### Locating the strain along [11-20] under uniaxial stress that yields the required mean nearest-neighbour distance in YHSe (P-6m2)

The aim is to find the strain along [11-20] under uniaxial stress at which the mean nearest-neighbour distance of YHSe (P-6m2) reaches 2.435 Å, to within 0.001 Å. This is determined from calculations with AM05 in SIESTA 5.4.2. The settings open to calculation are limited to 0, +0.8, +1.6 and +2.4 %.

At 0 %, the first calculation gives 2.442 Å.

With the first result too high at an end of the range, only one side of the settings was left to try. Setting +0.8 % came next and yielded 2.439 Å.

The last two runs, joined by a straight line, reach the target at approximately +1.87 %. The next run is therefore at +1.6 %, which gives 2.435 Å.

This lies within the tolerance, so the search ends here.